### A target electronic permittivity among crystals of two elements

The question: which of 11 crystals of two elements has an electronic permittivity of 4.490, within 0.100? We calculate the electronic permittivity with PBE+D3 in VASP 6.6.1, one candidate at a time. From earlier calculations we already know the minimum direct gap of each candidate:

```
candidate    structure  minimum direct gap (eV)
CdF2          fluorite                    3.467
BaS          rock salt                    2.301
MgF2          fluorite                    6.942
BeCl2        CdI2 type                    6.250
SrF2          fluorite                    6.933
NaCl         rock salt                    5.098
CaF2          fluorite                    7.447
BeCl2             Ibam                    6.813
BeCl2         fluorite                    2.057
AlN           wurtzite                    4.180
AlP        zinc blende                    3.229
```

The choice is guided by earlier results for crystals of two elements, in which those with a larger minimum direct gap mostly have a lower electronic permittivity. The first candidate is MgF2, and its electronic permittivity comes out as 2.096. Since the result is below the target, we pick AlN, with a smaller minimum direct gap of 4.180 eV. Result: 4.515. This is the crystal we were looking for, found after two runs.